The question here is which strain along [1-100] under uniaxial stress brings the density of IrRu5 (P-6m2) to 14.459 g/cm³ within 0.010 g/cm³, and we address it with LDA in SIESTA. Only the settings 0, +0.8, +1.6 and +2.4 % were available for the calculations, and any answer must be drawn from them.

The first run, at 0 %, gives 14.560 g/cm³.

The value so far was too high. Because stretching a crystal usually lowers its density, the next run used +0.8 %, which gave 14.498 g/cm³.

The straight line through the two latest points crosses the target at about +1.30 %, and the nearest available setting, +1.6 %, yields 14.435 g/cm³.

The search ended without a match. The target of 14.459 g/cm³ lies between the results for +0.8 % and +1.6 %, which are adjacent among the available settings, yet both miss it by more than the tolerance. The nearest result is 14.435 g/cm³, for +1.6 %, and linear interpolation places the target at about +1.30 %.